## Si (diamond): determination of the share of Si replaced by C that yields a specified shear modulus

At which share of Si replaced by C does Si (diamond) attain a shear modulus of 224.55 GPa, within 8.00 GPa? The question was addressed by a series of PET-OMat-S calculations in UPET. Of all conceivable settings, runs are possible only at 0, 37.5, 62.5, 75 and 100 %.

The search was started at 100 %, where a value of 493.20 GPa was obtained. The first run was made at the extreme end of the available settings, and its result was too high. Only settings on one side therefore remain, and 75 % was taken next. It gave 242.63 GPa.

This moved towards the target without reaching it. Continuing in the same direction, 62.5 % gave 204.84 GPa. No setting meets the target. The target of 224.55 GPa lies between the results for the neighbouring settings 62.5 % and 75 %, but neither is within the tolerance. The closest result, 242.63 GPa, was obtained with 75 %. Linear interpolation between the two results reaches the target at about 69 %.